Which biaxial strain in the (0001) plane brings the in-plane stress of TiSe2 (CdI2 type) to −1.1 GPa within 0.1 GPa? Runs with PBE+D3(BJ) in GPAW answer this. The available settings are -1, -0.5, +0.5 and +1 %. No other settings can be run.

At −1 %, the first run gives −1.4 GPa. The current value is too low, and more stretching needs more tensile stress. We therefore try +0.5 % and get 0.7 GPa. Between −1 % and +0.5 % the value crosses the target. The next run, at −0.5 %, gives −0.7 GPa. We found no setting within the tolerance. The target of −1.1 GPa lies between the values for −1 % and −0.5 %. Of these, −1 % is closer, at −1.4 GPa. Interpolating between the two gives roughly −0.79 %.